Search for the strain along [001] under uniaxial stress that gives Al4CuRu (P2_1/m) a target volume per atom

The question is at which strain along [001] under uniaxial stress the volume per atom of Al4CuRu (P2_1/m) reaches 16.02 Å³, within 0.02 Å³. Calculations with PBEsol in Quantum ESPRESSO 7.5 answer it. The set of accessible settings is limited to -3, -1.5, 0, +1.5 and +3 %.

The first run is made at +3 %. It gives 16.14 Å³. Status: the value is too high. Known relation: stretching a crystal usually gives it more volume. Next setting: 0 %. Result: 15.91 Å³.

Drawing a straight line through the last two runs puts the target at about +1.4 %. The run is made at +1.5 %, as close as possible. It gives 16.03 Å³. The tolerance is met. The search concludes with three runs in total.

Every run described above appears in the next table. The order matches the order of the calculations.

```
strain (%),volume per atom (Å³)
3,16.14
0,15.91
1.5,16.03
```